Question: at which pressure does the volume per atom of WMoO6 (Imma) reach 13.735 Å³, within 0.020 Å³? Answered with r2SCAN calculations in VASP 6.6.1. The available settings are 0, 1.5, 3 and 4.5 GPa, and no runs can be made at other values.

Initial setting 0 GPa gives 14.081 Å³.

So far the result is too high. Because pressure lowers the volume per atom, the search moves to 1.5 GPa. The result there is 13.922 Å³.

On a straight line through the last two runs, the target falls at about 3.3 GPa. The run at 3 GPa, closest to that, gives 13.784 Å³.

Not far enough yet. 4.5 GPa, further on, yields 13.660 Å³.

Neither 3 GPa nor 4.5 GPa gives a result within the tolerance, although the target of 13.735 Å³ lies between them and no setting lies between the two. The nearer result comes from 3 GPa: 13.784 Å³. Interpolating linearly gives roughly 3.6 GPa for the setting that would hit the target.

Runs, in the order made:

```
pressure (GPa)  volume per atom (Å³)
0                             14.081
1.5                           13.922
3                             13.784
4.5                           13.660
```